A target ionisation energy among sheets that contain hafnium

Here the search runs over 8 sheets that contain hafnium, seeking an ionisation energy of 5.8 eV within 0.1 eV. We compute one candidate at a time, with LAK in VASP. We take the structures as relaxed with PBE+D3(BJ), a separate method from the one behind the tabulated values. For reference, the table below lists the band gap of every candidate, taken from earlier calculations.

```
candidate           form  band gap (eV)
Hf2SnSe3S3      2 layers          0.910
HfSe2           4 layers          0.893
ZrHfSe2S2       2 layers          1.047
ZrHf2S6         2 layers          1.653
ZrHfSeS3        2 layers          1.255
HfSeS       single layer          1.267
HfS2            5 layers          1.544
HfS3            2 layers          1.668
```

In earlier results for sheets that contain hafnium, candidates with a larger band gap have mostly had a higher ionisation energy, which points the search in a useful direction.

The search begins with ZrHf2S6, which gives 6.8 eV.

Too high. The next candidate, HfSe2, has a smaller band gap (0.893 eV) and gives 5.8 eV.

Since the result lies within the tolerance, this is the crystal sought and no further candidates need checking.